The target is a density of 6.234 g/cm³ for PdAs2O6 (P-31m), within 0.007 g/cm³. The setting to vary is biaxial strain in the (10-10) plane. Each run uses PET-MAD-S 1.6 in UPET 0.3.1. The settings at which a calculation may be performed are restricted to -1, -0.5, 0, +0.5 and +1 %.

The first run is at 0 %. It gives 6.163 g/cm³. So far the result was too low. It is known that stretching a crystal usually lowers its density. That pointed to -0.5 % as the next setting. The run gave 6.200 g/cm³.

A linear estimate puts the target near -0.96 %. The nearest setting available is -1 %. There the result is 6.237 g/cm³. The target is 6.234 g/cm³, and this is within the tolerance. We stop here.